Search over pressure for a chosen lattice parameter a of MgZnO2 (P3m1)

I want the pressure that brings the lattice parameter a of MgZnO2 (P3m1) to 3.2271 Å, within 0.0030 Å, and I find it through PBE+D3 calculations in SIESTA. Calculations can be run at 0, 2.5, 5, 7.5 and 10 GPa, but not at values in between or beyond these.

I start at 0 GPa, which gives 3.2771 Å. At this point the result was too high. It is known that pressure usually shortens the lattice parameters, so the next run used 5 GPa and gave 3.2394 Å. A linear estimate from the last two runs puts the target near 6.6 GPa, so I run at 7.5 GPa, the closest setting available. It gives 3.2258 Å. The value is within the tolerance, which completes the search in three runs.